Finding the biaxial strain in the (0001) plane that gives Sb2TeSe2 (R-3m) a chosen density

The task is to find the biaxial strain in the (0001) plane at which Sb2TeSe2 (R-3m) has a density of 6.02 g/cm³, give or take 0.01 g/cm³. We use PBE+D3 in CP2K 2026.2 and try one setting after another. Only 0, +1, +2 and +3 % are available as settings for the runs, and any answer must be chosen from among them.

To get started, we calculate at +3 % and obtain 5.93 g/cm³. Since the result so far is too low and since stretching a crystal usually lowers its density, the sensible next step is +2 %. Running it gives 5.98 g/cm³.

Using a straight line through the last two points, we estimate that the target lies at about +1.2 %. The run at +1 %, the nearest available setting, yields 6.02 g/cm³. That result is close enough to the target, 6.02 g/cm³, and the search ends after three runs.